Calculations with RPBE in Quantum ESPRESSO 7.5, carried out for one candidate at a time, are used to find which of 11 crystals that contain antimony has a band gap of 0.22 eV within 0.04 eV. The geometries used here come from an earlier relaxation with r2SCAN.

The candidates and their previously known mean atomic mass are as follows.

```json
[
  {"candidate": "Al3Ga3SbAs5", "structure": "Cm", "mean atomic mass (u)": 66},
  {"candidate": "La5Sb3", "structure": "P6_3/mcm", "mean atomic mass (u)": 132},
  {"candidate": "Al2In4Sb3As3", "structure": "C2", "mean atomic mass (u)": 92},
  {"candidate": "Ga3In2SbAs4", "structure": "Cm", "mean atomic mass (u)": 86},
  {"candidate": "Ca4BiSbO", "structure": "Cmcm", "mean atomic mass (u)": 72},
  {"candidate": "Au4SnSb", "structure": "R3", "mean atomic mass (u)": 171},
  {"candidate": "Ga2In4Sb3As3", "structure": "C2", "mean atomic mass (u)": 99},
  {"candidate": "Li6BiSb", "structure": "R-3m", "mean atomic mass (u)": 47},
  {"candidate": "Ca4Sb2O", "structure": "I4/mmm", "mean atomic mass (u)": 60},
  {"candidate": "Al8In2Sb5P5", "structure": "Cm", "mean atomic mass (u)": 60},
  {"candidate": "AlGa2In2SbAs4", "structure": "Cm", "mean atomic mass (u)": 82}
]
```

Among crystals that contain antimony, a higher mean atomic mass has in earlier results mostly gone together with a smaller band gap, and the selection follows this relation.

Calculated first, Ca4BiSbO has a band gap of 0.91 eV.

The value lies above the target. The search therefore moves to La5Sb3, with a higher mean atomic mass of 132 u, and obtains 0.00 eV.

As the result falls short of the target, the next candidate has a lower mean atomic mass. This is Ga2In4Sb3As3, at 99 u, which gives 0.00 eV.

Since the result is too low, Ga3In2SbAs4 is chosen next for its lower mean atomic mass (86 u). Its calculation yields 0.00 eV.

This is too low, so a crystal with a lower mean atomic mass is taken next: AlGa2In2SbAs4, whose mean atomic mass is 82 u. It gives 0.26 eV.

This crystal thus meets the target of 0.22 eV within the tolerance and ends the search after five runs.